Matching the electron affinity of BN (wurtzite) to a target by changing the thickness of a film with (10-10) faces

At which thickness of a film with (10-10) faces does the electron affinity of BN (wurtzite) reach 1.095 eV, within 0.050 eV? We answer this with HSE06@PBE calculations in GPAW. Before these calculations, all structures had been relaxed with PBE. The choice of setting is limited to 6.6, 11.1, 15.5 and 19.9 Å.

First run: 15.5 Å, giving 1.988 eV. This lies above the target. A second setting, 19.9 Å, is tried to find the direction. The result is 1.989 eV. The step increased the distance to the target. A run at 11.1 Å, in the other direction, gives 1.980 eV. That moved toward the target but fell short. At 6.6 Å, further on, the result is 1.085 eV. The result meets the target of 1.095 eV within the tolerance. The search ends after four runs.

The table below lists all runs in the order they were made.

\begin{tabular}{lr}
\hline
thickness (Å) & electron affinity (eV) \\
\hline
15.5 & 1.988 \\
19.9 & 1.989 \\
11.1 & 1.980 \\
6.6 & 1.085 \\
\hline
\end{tabular}